# The strain normal to the plane of ZnSiN2 (P3m1) as a function of biaxial strain in the (0001) plane

To pin down the biaxial strain in the (0001) plane at which ZnSiN2 (P3m1) had a strain normal to the plane of 0.9 %, within 0.1 %, a series of PET-OMat-S runs was made in UPET. Only a fixed set of settings was available for the simulations: -2, -1, +1 and +2 %.

At +1 %, the starting point, the result was −0.4 %. The value so far was too low. Since a crystal that is stretched in a plane usually gets thinner across it, the next run used −2 %, which gave 0.9 %. This result fell within the tolerance, so no further runs were needed. In all, the search took two runs.